There are 14 crystals of space group Pmn2_1 that contain tin to choose from, and the one wanted has a lattice parameter c of 5.591 Å, to within 0.070 Å. Its lattice parameter c is found by calculations with PBEsol in the unnamed code, done for one candidate after another.

The mean atomic mass of each candidate is already known and is listed in the table below.

| candidate | mean atomic mass (u) |
|---|---|
| MgSnO2 | 43.75 |
| NiAg2Sn | 98.29 |
| ZnAg2SnS4 | 66.01 |
| CuAg2Sn | 99.50 |
| Ge7Sn | 78.39 |
| ZrTiSn2 | 94.13 |
| Cu2AgSn | 88.42 |
| AuSnSb | 145.81 |
| CuSnSb | 101.34 |
| HfSnO4 | 60.20 |
| NiSnSb | 99.72 |
| VSnO4 | 38.94 |
| PtSnSb | 145.18 |
| Li2CdSnS4 | 46.66 |

Previous results for crystals of space group Pmn2_1 that contain tin indicate that the lattice parameter c is mostly larger where the mean atomic mass is higher. This relation guided the search.

CuAg2Sn is calculated first, with a result of 5.858 Å. Since the result is above the target, a crystal with a lower mean atomic mass is chosen next. This is Cu2AgSn, whose mean atomic mass is 88.42 u, and it gives 5.505 Å. A linear estimate points to a mean atomic mass of about 91.12 u. Among the remaining crystals, ZrTiSn2 is closest (94.13 u). For it, 5.564 Å is found. This matches the target of 5.591 Å within the tolerance, so the search among the crystals ends here.